### The band gap of Ca2ZrTiO6 (P4/mmm) as a function of the pressure

Using r2SCAN in GPAW, we seek the pressure for which the band gap of Ca2ZrTiO6 (P4/mmm) comes to 2.93 eV, allowing a tolerance of 0.01 eV. Runs were possible at 0, 2, 4 and 8 GPa and at no other settings, which limits the question to these points.

We begin at 0 GPa, which yields 2.90 eV.
With the first run at a limit of the range and its value too low, the search could move in one direction only. It turned next to 2 GPa, and the result was 2.93 eV.
The value is therefore acceptable, and the search concludes after two runs in total.